The task is to find which of 12 platinum-doped crystals has a change in volume per atom of 0.540 %, within 0.100 %. For this, the change in volume per atom of one candidate after another is calculated with PBEsol, using VASP.

Before the search is started, the known values of distance to the site's neighbours for the candidates are listed, taken from earlier calculations.

```
candidate   crystal structure                                                             defect  mean distance to neighbours (Å)
IrRu5                     R32                                         Pt-doped, cell of 24 atoms                             2.68
Al4RhRu3                Im-3m                                         Pt-doped, cell of 32 atoms                             2.61
CoNi3Si8                 Pmmm                                         Pt-doped, cell of 24 atoms                             2.46
LiIr                  WC type                                         Pt-doped, cell of 36 atoms                             2.66
PdTe2                    Pa-3                                         Pt-doped, cell of 24 atoms                             2.70
MgRh6As4                P-6m2                                         Pt-doped, cell of 33 atoms                             2.54
CuBi2                  I4/mcm                                         Pt-doped, cell of 24 atoms                             2.96
RuSn2                  I4/mcm                                         Pt-doped, cell of 24 atoms                             2.83
CoNiPdSi6                P3m1                                         Pt-doped, cell of 36 atoms                             2.47
ThRu2                I4_1/amd  Pt-doped, +1% biaxial strain in the (001) plane, cell of 24 atoms                             2.72
Zr2CuAgSi4              P-4m2                                         Pt-doped, cell of 32 atoms                             2.55
Li3MnO2F2                Cmmm                                         Pt-doped, cell of 32 atoms                             2.00
```

In earlier results for platinum-doped crystals, crystals with a larger distance to the site's neighbours mostly showed a smaller change in volume per atom. Candidates are therefore picked with this trend in mind.

To begin with, the change in volume per atom of Pt-doped Li3MnO2F2 is calculated. It is 3.792 %.

The value is too high. The next candidate is therefore Pt-doped LiIr, whose distance to the site's neighbours of 2.66 Å is larger, and 0.092 % is found for it.

From the last two results, a straight line suggests a distance to the site's neighbours of about 2.58 Å. The candidate closest to this is Pt-doped Al4RhRu3, with 2.61 Å, and a value of 0.293 % is found.

This result is too low, so a crystal with a smaller distance to the site's neighbours is chosen next: Pt-doped MgRh6As4, whose distance to the site's neighbours is 2.54 Å. It gives 0.522 %.

This crystal is therefore the one that was looked for, and the search is complete.